Using mBJ in VASP, the minimum direct gap of 11 crystals that contain phosphorus is calculated one at a time until one comes to 1.906 eV, within 0.300 eV. Before these calculations, the structures had been relaxed with PBE. For every candidate the mean atomic mass is already available, as shown in the following table.

| candidate | structure | mean atomic mass (u) |
|---|---|---|
| Al3InP4 | R3m | 40 |
| Li3PO4 | Pnma | 14 |
| AgPS3 | C2/m | 47 |
| ZnAgP2HO7 | P-1 | 29 |
| GaIn3P4 | Pm | 67 |
| Na2AuP | Cmcm | 68 |
| Al3As2P | I-4m2 | 44 |
| Al6P5N | C222 | 28 |
| AlBP2 | Pm | 25 |
| GaInP2 | P-4m2 | 62 |
| LiPF6 | R-3 | 19 |

What helps here is that, for crystals that contain phosphorus, earlier results show a higher mean atomic mass mostly going with a smaller minimum direct gap. I picked candidates on that basis.

The first calculation, for ZnAgP2HO7, gave 4.377 eV. Since the result is above the target, I moved to a higher mean atomic mass and took Al3As2P (44 u), which gave 2.543 eV. A linear estimate from the last two results points to a mean atomic mass of about 49 u. I took AgPS3, the nearest of those left with 47 u, and got 2.246 eV. That is too high, so the next candidate has a higher mean atomic mass: GaInP2, with 62 u. It gave 1.773 eV. Since that is close enough to 1.906 eV, this crystal is the one the search was meant to find, and the search ends after four runs.